At which biaxial strain in the (11-20) plane does the density of states near the Fermi level of TiCo6Ge6 (P6/mmm) reach 0.752 states/eV per atom, within 0.005 states/eV per atom? Calculations with TPSS in VASP answer this. Geometries come from a prior relaxation with PBEsol. Settings other than -2, -1, 0, +1 and +2 % are not available.

A first run at 0 % yields 0.722 states/eV per atom. Too low, with no direction known from one run. A second run at -2 % gives 0.686 states/eV per atom. The last two runs, joined by a straight line, reach the target at about +1.7 %. The run at +2 %, the nearest setting, yields 0.790 states/eV per atom. A linear estimate from the last two runs puts the target near +0.5 %. The closest setting available is +1 %, which gives 0.752 states/eV per atom. With 0.752 states/eV per atom at +1 %, the target is reached after four runs.